The task is to find which of 12 crystals of four elements comes to an effective electron mass of 0.438 mₑ, allowing 0.040 mₑ. The candidates are calculated with PBE in Elk, one at a time. The crystal structures used here had been relaxed beforehand with a different method, PBEsol.

The table below lists the minimum direct gap of each candidate, taken from earlier calculations.

```
candidate    structure  minimum direct gap (eV)
ZnPbSeS           P3m1                    1.554
La2LuYO6          P3m1                    3.512
AlIn2AsP2         P3m1                    0.701
Al3InAs2P2       P-4m2                    1.333
Al3InSb2As2      P-4m2                    0.871
KNaZrN2          P-4m2                    1.802
Y2GaInN4          P2/m                    1.802
SrLi2PbH6       P4/mmm                    2.428
MgZnCdS3          P3m1                    1.812
La2SnPbO6          R-3                    2.937
MgZnCdTe3         P3m1                    1.105
MgCdSeS           P3m1                    1.755
```

Earlier results for crystals of four elements show that those with a larger minimum direct gap mostly also have a larger effective electron mass. This was used to guide the choice of candidates. The search starts with Al3InSb2As2, which gives 0.081 mₑ. Since the result is below the target, a crystal with a larger minimum direct gap is chosen next. This is ZnPbSeS, whose minimum direct gap is 1.554 eV, and it gives 0.419 mₑ. With 0.419 mₑ, ZnPbSeS is close enough to 0.438 mₑ, and the search ends after two runs.